At which pressure does the lattice parameter a of Al2Cu (I4/mcm) come to 5.969 Å, within 0.004 Å? Calculations with EAM, run in LAMMPS, are used to settle this. The available settings are 0, 1.5, 3 and 6 GPa, and runs at any other setting are not possible.

Starting at 6 GPa, the workflow obtains 5.906 Å. It is known that pressure usually shortens the lattice parameters. With the value so far too low, the workflow continues on the side this indicates and calculates 3 GPa, which yields 5.949 Å.

A linear estimate based on the last two runs gives about 1.6 GPa, and the run at the nearest available setting, 1.5 GPa, results in 5.971 Å. The value is close enough to the target, and the workflow ends the search at this point.